The aim is to find which of 11 crystals that contain tin has a mean nearest-neighbour distance of 2.6433 Å, within 0.0400 Å. The mean nearest-neighbour distance is calculated for one candidate at a time, with PBEsol in GPAW. The mean atomic mass of each candidate is already known and listed below.

```
candidate      structure  mean atomic mass (u)
Sn6Te2Se3S          C2/m                   103
Zn4Si2GeSnN8          P1                    39
Si3Sn3N8              Pm                    39
BaSrTaSnO6          P4mm                    62
PbSnS2            P4/nmm                    98
Ti4PdPt3Si3Sn        R3m                    91
TiSn2O6               C2                    42
Co3SiSn3              Cm                    80
Ni2AgSn          Heusler                    86
ZnSnTe2            P-4m2                   110
Cu2AgSn             Pmm2                    88
```

Among crystals that contain tin, a higher mean atomic mass mostly goes with a larger mean nearest-neighbour distance, as earlier results show. The search uses this to choose the next candidate. Beginning with PbSnS2, the calculated mean nearest-neighbour distance is 2.8623 Å. The result is above the target. The next candidate, Cu2AgSn, has a lower mean atomic mass of 88 u and gives 2.7227 Å. A straight line through the last two results puts the target at a mean atomic mass of about 82 u. Of the crystals left, Co3SiSn3 comes nearest (80 u) and gives 2.3980 Å. Line through the last two results: mean atomic mass ≈ 86 u. Nearest candidate left is Ni2AgSn at 86 u. It gives 2.6351 Å. The target was 2.6433 Å, and this result lies within the tolerance. This crystal is therefore the one that was sought.